### Ga2InN3 (Cm): lattice parameter a against share of Ga replaced by Al

This search varies the share of Ga replaced by Al for Ga2InN3 (Cm). The target is a lattice parameter a of 12.145 Å, give or take 0.020 Å. The calculations use SCAN in VASP. Calculations can be done for 0, 25, 50, 75 and 100 % and for no other setting.

The search begins with a run at 100 %, which gives 11.822 Å. The first run sat at the edge of the available settings. Its value came out too low. All remaining candidates lie on one side, and 75 % is next. It yields 11.904 Å. The last two runs, joined by a straight line, hit the target near 2 %. The closest available setting is 0 %, which gives 12.137 Å. This is within the tolerance of the target, 12.145 Å. The search ends here, after three runs.